This workflow looks for the biaxial strain in the (001) plane that brings the minimum direct gap of SiGeN2O (Cm) to 4.151 eV, with a tolerance of 0.010 eV. The calculations use PBE+D3(BJ) in VASP. Runs are available only at the following settings: -1.5, -1, -0.5 and 0 %.

At 0 %, the first calculation gives 3.974 eV.
The first run used the setting at one end of the available range, and its result was too low. Only settings on one side of it remain, so the next run uses -0.5 %, which gives 4.060 eV.
A linear estimate from the last two results places the target near -1.03 %. The next run is therefore at -1 %, the closest setting available, and it gives 4.145 eV.
With this result inside the tolerance, the workflow stops, having used three runs in total.

The table below lists every run described above, in the order in which it was made.

```
strain (%)	minimum direct gap (eV)
0	3.974
-0.5	4.060
-1	4.145
```